Our target is a maximum zone-centre phonon frequency without LO shift of 364 cm⁻¹, within 10 cm⁻¹, among 10 crystals of four elements. Candidates are calculated one at a time with optB86b-vdW in VASP. Earlier calculations give the volume per atom for every candidate, as summarised in the following table.

| candidate | volume per atom (Å³) |
|---|---|
| NiCuPdSn (Pmmm) | 14.3 |
| BeCdSeS (P3m1) | 21.0 |
| LiMgHgPd (F-43m) | 16.9 |
| CdSn3Pb2Te6 (P4/mmm) | 32.2 |
| KNaAl2Ge2 (P4mm) | 23.8 |
| MgScSe2I (I-4m2) | 29.4 |
| LiMgAuPd (F-43m) | 15.9 |
| GaIn2Sb2P (I-4m2) | 30.1 |
| Al2GaInN4 (P-42m) | 12.0 |
| WMoSe2S2 (P-6m2) | 19.2 |

Among crystals of four elements, a larger volume per atom has mostly gone together with a lower maximum zone-centre phonon frequency without LO shift in earlier results. This trend guides which candidate we try next. The search starts with GaIn2Sb2P, which gives 278 cm⁻¹. The result falls short of the target, which points to a smaller volume per atom. We therefore take KNaAl2Ge2 (23.8 Å³) and obtain 315 cm⁻¹. Drawing a straight line through the last two points, we expect the target at a volume per atom of roughly 15.5 Å³. LiMgAuPd, at 15.9 Å³, is the nearest of those remaining and gives 362 cm⁻¹. This meets the target of 364 cm⁻¹ within the tolerance, so the search ends with this crystal.